At which biaxial strain in the (0001) plane does the mean nearest-neighbour distance of Zn3TlAs2P (P-6m2) reach 2.514 Å, within 0.001 Å? This was determined by r2SCAN calculations in VASP 6.6.1. The setting may take the values -1, -0.5, 0, +0.5 and +1 % and no others.

The search begins at 0 %, where the result is 2.504 Å. The result up to this point is too low. Given that stretching a crystal usually moves its atoms apart, the setting +1 % is taken next, and it gives 2.514 Å. This value meets the target within the tolerance, and the search is therefore complete.